The aim is a lattice parameter a of 2.877 Å for Al3Ni (R-3m), within 0.001 Å, by changing the share of Al replaced by Cd. Each setting was calculated with PBE, using VASP. Since the calculations can only be done at 0, 3.7, 8.33 and 16.67 %, the question really comes down to which of these settings gets closest.

Starting at 3.7 %, the value is 2.869 Å. That lies below the target, and from one run there is no way to know the right direction. So I checked 0 %, and it gives 2.863 Å. The last two points, joined by a straight line, hit the target at about 8.6 %. The nearest setting to that is 8.33 %, which comes out at 2.876 Å. This result is within the tolerance, which ends the search.